## Identification of a crystal with a specified ionisation energy among films with (001) faces

A crystal with an ionisation energy of 8.29 eV, within a tolerance of 0.20 eV, is sought among 9 films with (001) faces. Calculations are performed one crystal at a time, with HSE06@PBE in GPAW. The crystal structures used here had previously been relaxed with r2SCAN. For each candidate, the band gap has been obtained in earlier calculations. These values are listed here.

```
candidate	crystal structure	film	band gap (eV)
ZnF2(001)	rutile	6.3 Å	6.3
Li4PH(001)	I4_1/a	12.1 Å	2.1
NaH(001)	rock salt	9.6 Å	4.0
Si3Ge2(001)	C2/m	5.4 Å, H-capped	3.0
HfSe2(001)	P2_1/c	6.6 Å	2.3
HfO2(001)	P2_1/c	10.5 Å	6.1
Li4HN(001)	I4_1/a	4.9 Å	2.0
SrWO4(001)	I4_1/a	11.8 Å	6.2
InCl(001)	Cmcm	6.7 Å	2.7
```

In earlier results for films with (001) faces, the band gap and the ionisation energy mostly rise together: a larger band gap goes with a higher ionisation energy. This trend is used in selecting the next candidate.

The search begins with Li4HN(001), giving 3.34 eV.

To bring the value up, the next pick had a larger band gap. It was HfO2(001), whose band gap was 6.1 eV, and the result was 8.43 eV.

The target of 8.29 eV is thereby met within the tolerance, and this crystal is identified as the one sought.